The maximum zone-centre phonon frequency without LO shift of MnSO4 (Cmcm) depends on the biaxial strain in the (001) plane. The setting at which it reaches 1181 cm⁻¹, within 1 cm⁻¹, is located here by calculations with PET-OMat-S in UPET. The available settings are restricted to -3.6, -2.4, -1.2 and 0 %, and no intermediate values can be computed.

The search begins at 0 %, where the value obtained is 1163 cm⁻¹.

A value that is too low at the extreme setting used first confines the search to one side. Accordingly, the next run is made at -2.4 % and gives 1176 cm⁻¹.

A straight line through the last two runs reaches the target at about -3.3 %. The nearest available setting is -3.6 %, which gives 1181 cm⁻¹.

This value lies within the tolerance, so no further runs are needed.